## Which of the films that contain sodium meets a target ionisation energy?

Among 10 films that contain sodium, we seek one with an ionisation energy of 4.8 eV to within 0.1 eV, calculating the ionisation energy with PBEsol in VASP for one candidate at a time. The band gap of each candidate, known from earlier calculations, is listed below.

```
candidate        crystal structure                     film  band gap (eV)
NaAgCl2(001)                     –  11 Å, Na at the surface           1.68
Na3AsS4(001)                 I-43m                    7.0 Å           2.15
Na3BrCl2(110)               I4/mmm                   11.4 Å           4.65
NaYSO(11-20)                  P3m1                    6.4 Å           2.59
Na3PS4(001)                  I-43m                   10.4 Å           2.49
KNaSe(110)            half-Heusler                   10.3 Å           1.91
NaHS(100)                        –  11 Å, Na at the surface           3.00
KNa2SbS4(001)                I-42m                   11.7 Å           2.19
Na2ZnSnO4(010)                C2/m                    4.7 Å           0.19
Cs2NaAgCl4(001)                  –  11 Å, Na at the surface           3.19
```

The choice of candidates is guided by the observation, from earlier results for films that contain sodium, that a larger band gap tends to coincide with a higher ionisation energy. We begin with KNaSe(110), for which the ionisation energy is 3.9 eV. Since the result lies below the target, the next candidate should have a larger band gap. The choice is NaHS(100) (3.00 eV), giving 5.0 eV. The last two results, joined by a straight line, point to a band gap of about 2.80 eV. Among the candidates left, NaYSO(11-20) is nearest, with 2.59 eV, and gives 4.7 eV. This crystal thus satisfies the target, and the search ends after three runs in total.